The aim is to find the biaxial strain in the (001) plane at which CuBiSeCl2 (Cmcm) has a mean nearest-neighbour distance of 2.621 Å, to within 0.001 Å. The runs use rev-vdW-DF2 in Quantum ESPRESSO 7.5. Only the settings 0, +0.8, +1.6 and +2.4 % are available, so the search is limited to these values.

At +2.4 %, the first result is 2.607 Å. The value from the first run, made at the extreme setting, is too low. With only one direction left, we take +1.6 % next. The result is 2.612 Å. A linear estimate based on the last two runs gives +0.16 %. Next is 0 %, the closest available setting, with a result of 2.629 Å. A straight line through the last two runs reaches the target at about +0.75 %. The nearest available setting is +0.8 %, which gives 2.621 Å. The value lies within the tolerance of the target, so no further runs are needed.